# Search over pressure for a chosen change in volume per atom of RbGaCuAs2 (P-4m2)

Calculations with LDA in Quantum ESPRESSO 7.5 are used to find the pressure at which RbGaCuAs2 (P-4m2) has a change in volume per atom of −10.76 %, within 0.40 %. Runs are available only at the following settings: 2, 4, 6 and 8 GPa.

The first run, at 8 GPa, gives −13.27 %. With the first run at an end of the range and its value too low, only one direction is left to explore. The workflow continues with 6 GPa: −10.96 %. This is within the tolerance of the target, and the search ends after two runs.